### Searching films that contain tin for a given electron affinity

Among 9 films that contain tin, I looked for one with an electron affinity of 5.51 eV to within 0.10 eV, running HSE06 in VASP 6.6.1 on one candidate after the other. All geometries come from an earlier relaxation with LDA.

Earlier calculations give the band gap for every candidate, listed below.

```
candidate	crystal structure	film	band gap (eV)
SiSn(100)	Pmma	16.6 Å, H-capped	1.181
Si2Ge2SnC(11-20)	P3m1	3.8 Å	1.198
Ba2SnO4(001)	–	13 Å, Ba at the surface	3.692
Ge2Sn2Br(0001)	–	14 Å, H-capped, Br at the surface	0.272
Hf3Sn2O10(100)	–	9 Å, Sn at the surface	1.897
Ge2SnTe2Se(11-20)	P3m1	8.3 Å	0.937
BaSnPbO4(001)	–	13 Å, Pb at the surface	3.539
Sn2Pb3S5(001)	–	15 Å, Sn at the surface	0.947
BaSrSnO4(001)	–	13 Å, Sr at the surface	4.225
```

Earlier results for films that contain tin show that those with a larger band gap mostly have a smaller electron affinity. That guides the choice of the next candidate.

The first candidate is Si2Ge2SnC(11-20), with an electron affinity of 4.08 eV. The result is below the target, so I moved to a crystal with a smaller band gap, namely Ge2Sn2Br(0001) at 0.272 eV. It gives 5.46 eV. That is within the tolerance, so this crystal is the one being looked for.